# A crystal with a chosen transverse speed of sound among crystals that contain zinc

Which of these 9 crystals that contain zinc comes to a transverse speed of sound of 2.90 km/s, within 0.05 km/s? Each is calculated in turn with r2SCAN using the unnamed code. The table lists the mean nearest-neighbour distance of every candidate, taken from earlier calculations.

| candidate | mean nearest-neighbour distance (Å) |
|---|---|
| TiZnCu2Se2S2 (Fmm2) | 2.32 |
| Zn5CdTe5S (P3m1) | 2.59 |
| Sc2Zn4FeGe2 (I4/mmm) | 2.60 |
| Zn2TeSe (P-4m2) | 2.52 |
| ZnSnO3 (R3c) | 2.00 |
| La4MgZn3 (Im-3m) | 3.29 |
| MgHf2ZnO6 (R3) | 2.03 |
| MnZnF6 (Fm-3m) | 1.83 |
| Zn2CdO3 (P6_3mc) | 1.99 |

Previous work on crystals that contain zinc shows that their mean nearest-neighbour distances and transverse speeds of sound mostly move in opposite directions, which guides the selection.

For Zn5CdTe5S, calculated first, the result is 2.00 km/s.

The result is below the target. We turn to MnZnF6, whose mean nearest-neighbour distance is smaller at 1.83 Å, and obtain 3.31 km/s.

The last two results, joined by a straight line, reach the target at a mean nearest-neighbour distance of about 2.07 Å. Next comes MgHf2ZnO6, the closest left at 2.03 Å, which gives 2.90 km/s.

This result lies within the tolerance, which identifies the crystal being searched for.